Target: an in-plane stress of -2.73 GPa for AlNi2Cu3 (Pm), within 0.50 GPa. Calculations with EAM in LAMMPS search over biaxial strain in the (001) plane. Available settings for runs: -2.4, -1.2, +1.2 and +2.4 %, and none in between.

A first calculation at +2.4 % yields 3.75 GPa. It is known that more stretching needs more tensile stress. With the current value too high, the next setting is +1.2 %, giving 2.10 GPa. A linear estimate from the last two runs puts the target near -2.3 %. The closest setting, -2.4 %, yields -5.93 GPa. The last two runs, joined by a straight line, point to about -1.0 %. -1.2 % is the closest available and gives -2.62 GPa. This is within tolerance of the target, -2.73 GPa, and the search ends after four runs.